### CdSe (zinc blende): finding the share of Se replaced by S that gives the wanted volume per atom

The task: find the share of Se replaced by S at which CdSe (zinc blende) has a volume per atom of 28.39 Å³, within 0.20 Å³. We use r2SCAN in VASP for each run. Only a fixed set of settings can be run: 0, 25, 50, 75 and 100 %.

At 25 %, the first run gives 28.07 Å³. That is too low. One run does not tell us which way to go, so we try a second setting, 50 %. It gives 27.19 Å³. The value moved away from the target. We turn around and try 0 %. It gives 28.97 Å³. So no setting hits the target. The target, 28.39 Å³, falls between the results for 0 % and 25 %, two neighbouring settings, but both miss by more than the tolerance. The best we have is 25 %, which gives 28.07 Å³. A straight line between the two results would reach the target near 16 %.